Finding a crystal with a chosen transverse speed of sound among crystals of space group P3m1

The task is to find, among 12 crystals of space group P3m1, a crystal with a transverse speed of sound of 3.34 km/s to within 0.07 km/s. Each candidate is calculated in turn with PBE in VASP. The candidates and their mean nearest-neighbour distances, known from earlier calculations, are listed below.

```
candidate   mean nearest-neighbour distance (Å)
LiYSO                                     2.186
ZnCd3SeS3                                 2.505
GaInN2                                    2.017
Al2Ga3InP6                                2.393
ZnHgSe2                                   2.567
MgCdTe2                                   2.833
Mg3Se2S                                   2.526
SrZnAlSi2                                 2.658
MgZnCdSe3                                 2.555
La2LuYO6                                  2.337
Mg2Cd2TeS3                                2.537
Mg4Te2SeS                                 2.622
```

Earlier results for crystals of space group P3m1 show that those with a larger mean nearest-neighbour distance mostly have a lower transverse speed of sound, and this guided the choice of candidates.

1. The first calculation, for ZnHgSe2, yields 1.65 km/s.
2. The value falls short of the target, so the next candidate has a smaller mean nearest-neighbour distance. This is GaInN2, with 2.017 Å, and it gives 3.30 km/s.

This crystal therefore meets the target of 3.34 km/s, which completes the search after two runs.